### A target minimum direct gap among crystals that contain zinc

We search among 14 crystals that contain zinc for one with a minimum direct gap of 5.5 eV within 0.2 eV, computing one candidate at a time with HSE06@PBE in GPAW. We first relax all structures with PBE and then run the calculations on them. For each candidate we already know the mean atomic mass, given below:

| candidate | structure | mean atomic mass (u) |
|---|---|---|
| ZnCd2Se3 | I-4m2 | 88 |
| ZnCdC2S6 | R-3 | 39 |
| Mg2ZnCdO4 | P4/mmm | 36 |
| ZnSe | zinc blende | 72 |
| ZnCd2S3 | Imm2 | 64 |
| Zn2SO4 | P2/c | 32 |
| Mg3ZnSi2O8 | R-3m | 23 |
| ZnCdHgTe3 | Imm2 | 127 |
| ZnHgSn2O6 | R3 | 60 |
| MgZnSe2 | R3m | 62 |
| Zn2Cd2TeSe3 | Pmm2 | 90 |
| ZnSiO3 | R-3 | 28 |
| MgZnO2 | R-3m | 30 |
| ZnP2 | P2_1/c | 42 |

Among crystals that contain zinc, a higher mean atomic mass has mostly gone together with a smaller minimum direct gap in earlier results, and the search makes use of this.

The first candidate is ZnCdC2S6, and its minimum direct gap comes out as 2.0 eV.

Since the result is too low, we go to a lower mean atomic mass: Mg3ZnSi2O8, at 23 u, gives 5.5 eV.

That is within the tolerance, so the search has found its crystal.